### Matching a required formation energy within crystals that contain bismuth

I want to find which of the 14 crystals that contain bismuth reaches a formation energy of −2.261 eV/atom, within 0.090 eV/atom. To answer this I calculate one candidate at a time with PBEsol in GPAW 26.7.0. From earlier calculations I already have the volume per atom of every candidate. They are listed here.

| candidate | structure | volume per atom (Å³) |
|---|---|---|
| PtBi | NiAs type | 22.58 |
| Mg2BiSbN4 | I-4m2 | 12.35 |
| LaIn2BiO6 | P-3m1 | 15.30 |
| MgCuBi | half-Heusler | 21.19 |
| CaHgBi | half-Heusler | 30.45 |
| VAl2BiO6 | R3 | 10.31 |
| BiF3 | Fm-3m | 11.53 |
| Ba2TaBiO6 | C2/m | 15.62 |
| GeBiTe2 | P2/m | 29.28 |
| LaRu2BiO6 | R32 | 11.99 |
| BiSb | NiAs type | 31.50 |
| Y3BiSe4 | Pm-3m | 24.56 |
| B3BiSbAs | P3m1 | 17.13 |
| In2BiP | P3m1 | 30.99 |

Earlier results for crystals that contain bismuth show that those with a larger volume per atom mostly have a higher formation energy. I used this to guide the choice.

The first calculation, for GeBiTe2, gives a formation energy of −0.020 eV/atom. Since the result is above the target, I picked a crystal with a smaller volume per atom: Mg2BiSbN4, at 12.35 Å³. It gives −0.011 eV/atom. Contrary to the rule, Mg2BiSbN4 ends up further from the target. Volume per atom does not decide everything, and the search goes on. Since the result is above the target, I picked a crystal with a smaller volume per atom: VAl2BiO6, at 10.31 Å³. It gives −2.287 eV/atom. That is within tolerance of the target, so this is the crystal the search was for.